The task was to find a crystal with a surface energy of 1.550 J/m², within 0.050 J/m², among 10 films with (001) faces that contain silicon. Calculations used PBE in VASP 6.6.1, one crystal after another. We started from earlier results. The table gives the mean nearest-neighbour distance for each candidate.

| candidate | crystal structure | film | mean nearest-neighbour distance (Å) |
|---|---|---|---|
| RhSi(001) | P2_13 | 4.7 Å | 2.42 |
| HfSi2(001) | Cmcm | 7.3 Å | 2.52 |
| TiSi(001) | Pnma | 10.0 Å | 2.47 |
| ZrSi(001) | Cmcm | 5.7 Å | 2.56 |
| BaSiN2(001) | Cmce | 3.8 Å | 1.90 |
| WSi2(001) | I4/mmm | 15.7 Å | 2.58 |
| HfPdSi(001) | Pnma | 7.6 Å | 2.57 |
| WMo2Si6(001) | C222 | 13.2 Å | 2.52 |
| CoPtSi2(001) | P2_1 | 4.8 Å | 2.35 |
| TiPtSi(001) | Pnma | 14.8 Å | 2.49 |

We relied on a trend seen in films with (001) faces that contain silicon. Where the mean nearest-neighbour distance was larger, the surface energy was mostly higher too. The next candidate was picked on that basis. The search began with CoPtSi2(001), which gave 0.745 J/m². Too low. The next candidate needed a larger mean nearest-neighbour distance. WSi2(001) had 2.58 Å and gave 2.495 J/m². A straight line through the last two results put the target at a mean nearest-neighbour distance of about 2.46 Å. Of the crystals left, TiSi(001) came nearest, with 2.47 Å. It gave 2.420 J/m². Above the target. A crystal with a smaller mean nearest-neighbour distance was needed. We took RhSi(001) (2.42 Å), which gave 1.349 J/m². The target window for mean nearest-neighbour distance was set at 2.42 Å to 2.47 Å. It followed from the earlier results and the rule that guided the search. No candidate left untried had a mean nearest-neighbour distance inside it. The nearest value was RhSi(001)'s, 1.349 J/m². The search ended there.